### Which of the crystals of space group P-3m1 that contain nitrogen reaches the wanted density

Among 10 crystals of space group P-3m1 that contain nitrogen, one with a density of 11.06 g/cm³ (tolerance 0.20 g/cm³) is wanted. Candidates are calculated singly with AM05 in VASP. For all candidates, the mean atomic mass is known in advance:

| candidate | mean atomic mass (u) |
|---|---|
| Hf2NbN3 | 81.98 |
| TaMoN2 | 76.23 |
| NbMoN2 | 54.22 |
| Ti2NbN3 | 38.44 |
| Zr2NbN3 | 52.90 |
| TaNbN2 | 75.47 |
| HfRu2N3 | 70.44 |
| CrMoN2 | 43.99 |
| HfMo2N3 | 68.74 |
| HfTa2N3 | 97.07 |

For crystals of space group P-3m1 that contain nitrogen, earlier results link a higher mean atomic mass to a higher density in most cases. This trend guides which candidate is tried next.

Starting with Zr2NbN3, we obtain a density of 7.72 g/cm³. The value falls short. TaMoN2, with a higher mean atomic mass of 76.23 u, is tried next and gives 12.47 g/cm³. A straight line through the last two results puts the target at a mean atomic mass of about 69.30 u. Of the remaining candidates, HfMo2N3 comes nearest (68.74 u) and gives 11.11 g/cm³. It is the crystal that was looked for, found after three runs.